To find the strain along [1-100] under uniaxial stress that gives TiHgO3 (R-3c) a volume per atom of 11.370 Å³ within 0.008 Å³, I ran a series of PET-MAD-S 1.6 calculations with UPET. I could run the calculations only at the following settings: -2, -1, 0, +1 and +2 %.

My first calculation was made at 0 % and gave 11.449 Å³. The last result was too high, and because stretching a crystal usually gives it more volume, the following run used −2 %. It returned 11.372 Å³. The result meets the target of 11.370 Å³ within the tolerance, which ended the search after two runs.